Here I determine, with PBEsol calculations in VASP 6.6.1, the biaxial strain in the (0001) plane at which MgMn6Sn6 (P6/mmm) has a volume per atom of 16.56 Å³ within 0.04 Å³. I can give results for -1, 0, +1 and +2 % only, since these are the settings at which runs are possible.

At 0 %, the first result is 16.84 Å³. Because stretching a crystal usually gives it more volume and the current value is too high, the next setting to try is -1 %. It gives 16.59 Å³. It meets the target of 16.56 Å³ within the tolerance, so I made no further runs.